Search over 14 crystals of space group R-3m that contain vanadium for a Young's modulus of 119 GPa within 20 GPa. Method: PET-MAD-S 1.6 in UPET 0.3.1, one candidate per run.

Earlier calculations give the formation energy of each candidate:

| candidate | formation energy (eV/atom) |
|---|---|
| Ta2VB6 | -0.73 |
| TaVSi2 | -0.05 |
| V2SiC | -0.53 |
| HfNbV4 | 0.02 |
| V2GaC | -0.57 |
| TaV2B6 | -0.76 |
| HfV3N4 | -1.34 |
| Ti2Ta2VC5 | -0.85 |
| TiVGe2 | -0.24 |
| VMoC2 | -0.24 |
| Zr4VC5 | -0.91 |
| HfTaV4 | -0.03 |
| Ti2Ta3V2C7 | -0.79 |
| ScVC2 | -0.64 |

For crystals of space group R-3m that contain vanadium, earlier results link a higher formation energy mostly to a lower Young's modulus. The next candidate is picked accordingly.

Start with V2SiC: 265 GPa. The result is too high. TaVSi2, with the higher formation energy of -0.05 eV/atom, follows and gives 184 GPa. Too high, hence HfNbV4, with formation energy 0.02 eV/atom, which is higher. It gives 130 GPa. The result meets 119 GPa within the tolerance, and this crystal is the one looked for.